To see at which biaxial strain in the (001) plane CaTe (rock salt) attains a band gap of 1.419 eV, within 0.007 eV, we run a sequence of calculations with PBE+D3(BJ) in VASP 6.6.1. It is worth stating the constraint explicitly: the only settings available for runs are -1, 0, +1 and +2 %.

The first calculation is done at -1 %. It gives 1.363 eV.

The first run used a setting at one end of the available range, and its value came out too low. Only settings on one side remain, so the next run uses +1 %. It gives 1.467 eV.

The straight line through the two most recent results crosses the target close to +0.1 %. So we run at 0 %, the nearest setting, and get 1.418 eV.

That meets the tolerance, and we can stop after three runs.